### Finding the strain along [001] under uniaxial stress at which BiSCl (Pnma) reaches a set volume per atom

We look for the strain along [001] under uniaxial stress that brings the volume per atom of BiSCl (Pnma) to 25.396 Å³, within 0.020 Å³, calculating each setting with PBE+D3(BJ) in VASP. We can only run the calculations at 0, +1.5, +3 and +4.5 %.

First setting: +3 %. Result: 25.519 Å³.

Because stretching a crystal usually gives it more volume and the current value is too high, the next setting to try is +1.5 %. This yields 25.398 Å³. That result is close enough to the target of 25.396 Å³, and we stop after two runs.